Finding the pressure that gives GaInN2 (P3m1) a chosen band gap

The task is to find the pressure at which GaInN2 (P3m1) has a band gap of 1.059 eV. A result within 0.010 eV counts. We use GLLB-SC in GPAW 26.7.0. The structures used here were not relaxed with the same method. They had been relaxed with PBEsol first. The answer must come from the settings we can actually run. Those are 0, 3, 6 and 9 GPa, and only those.

First try: 9 GPa. This gives 1.304 eV. The first run sat at the edge of the available settings. Its result was too high, so every remaining candidate lies on one side. We try 3 GPa and get 1.148 eV. A linear estimate gives about -0.4 GPa. We pick 0 GPa, the closest available setting. The run gives 1.062 eV. This is within the tolerance, and the search ends. In total we made three runs.